This search looks for a crystal with a Grüneisen parameter of 1.493, within 0.010, among 9 crystals of space group P4/nmm that contain selenium. Each candidate is calculated separately with PET-OMAD-S as implemented in UPET.

For each candidate, the formation energy from earlier calculations is given in the following table.

```
candidate  formation energy (eV/atom)
RbLiSe                        -1.2009
HfGeSe                        -1.0255
CsLiSe                        -1.2196
ZrSiSe                        -1.1864
TiSiSe                        -0.9691
KLiSe                         -1.2235
NaLiSe                        -1.1697
HfSnSe                        -0.7649
HfSiSe                        -1.0871
```

The selection relies on a trend seen in earlier results for crystals of space group P4/nmm that contain selenium: a higher formation energy mostly accompanies a larger Grüneisen parameter.

The search begins with CsLiSe, which gives 1.228. Since the value falls short of the target, the search moves to a higher formation energy and takes TiSiSe (-0.9691 eV/atom). Its result is 1.487. This meets the target within the tolerance, and the crystal sought is thus identified.